I looked for the biaxial strain in the (0001) plane that brings the minimum direct gap of LiNbS3 (R3c) to 0.94 eV, within 0.01 eV, using optB86b-vdW in VASP and trying one setting after another. The crystal structures themselves had been relaxed beforehand with r2SCAN. Runs are possible only at -4.5, -3, -1.5 and 0 %, so that is the set of settings to choose from.

To begin with I tried 0 %, which gave 1.08 eV. Because the run at the end of the range already gave too high a value, the remaining candidates all lay on one side of it. Of those, -3 % was next, and it gave 1.00 eV. From a linear estimate based on the last two runs, the target should lie near -5.2 %, so I went to the nearest available setting, -4.5 %, and got 0.94 eV. This run, at -4.5 %, gave 0.94 eV, which is close enough to 0.94 eV, and so three runs were enough.

For reference, the table below lists every run from above in the order it was done.

```
strain (%)	minimum direct gap (eV)
0	1.08
-3	1.00
-4.5	0.94
```